### Finding a crystal with a given ionisation energy among films with (110) faces that contain sulfur

This example searches among 10 films with (110) faces that contain sulfur. The goal is an ionisation energy of 5.90 eV, within 0.05 eV. Each run calculates one candidate with PBE in GPAW 26.7.0. From earlier calculations, each candidate has a known band gap. The table gives them.

<table>
<tr><th>candidate</th><th>crystal structure</th><th>film</th><th>band gap (eV)</th></tr>
<tr><td>Cd3Se2S(110)</td><td>Cmc2_1</td><td>12.7 Å</td><td>1.331</td></tr>
<tr><td>Si5Te2S8(110)</td><td>–</td><td>10 Å, Te at the surface</td><td>1.645</td></tr>
<tr><td>MgSnPb4S6(110)</td><td>P2/m</td><td>10.8 Å</td><td>0.668</td></tr>
<tr><td>Cd7Se2S5(110)</td><td>–</td><td>15 Å, Se at the surface</td><td>1.230</td></tr>
<tr><td>BaS(110)</td><td>rock salt</td><td>6.8 Å</td><td>1.181</td></tr>
<tr><td>ReMoTe2S2(110)</td><td>Imm2</td><td>10.2 Å</td><td>0.205</td></tr>
<tr><td>ZnS(110)</td><td>zinc blende</td><td>11.6 Å</td><td>2.292</td></tr>
<tr><td>Li3PSe2S2(110)</td><td>Fmm2</td><td>8.7 Å</td><td>2.302</td></tr>
<tr><td>Li2S(110)</td><td>antifluorite</td><td>4.0 Å</td><td>3.418</td></tr>
<tr><td>PbS(110)</td><td>rock salt</td><td>4.3 Å</td><td>1.764</td></tr>
</table>

Among films with (110) faces that contain sulfur, a larger band gap mostly goes with a higher ionisation energy. This is known from earlier results, and it guides our choice.

1. The search begins with Cd7Se2S5(110), which gives 5.74 eV.
2. The result lies below the target. So we turn to Cd3Se2S(110), which has a larger band gap of 1.331 eV. Its value is 5.86 eV.

This matches the target of 5.90 eV, so this crystal is the answer.